This part searches for a value of the share of Sn replaced by Ge that brings the density of states near the Fermi level of Si6Sn5C (Cm) to 0.132 states/eV per atom. Results within 0.010 states/eV per atom count as a match. The method is PBE, and the program is VASP. The set of possible settings is 0, 40, 60, 80 and 100 %, and no others can be run.

The first calculation is at 60 %. The result is 0.183 states/eV per atom.
So far the value is too high. A single run cannot show the direction. The next run is at 0 %. It gives 0.386 states/eV per atom.
A linear estimate from the last two runs puts the target near 75 %. The closest setting I can use is 80 %. The result there is 0.126 states/eV per atom.
The result matches 0.132 states/eV per atom within the tolerance. So the search stops after three runs.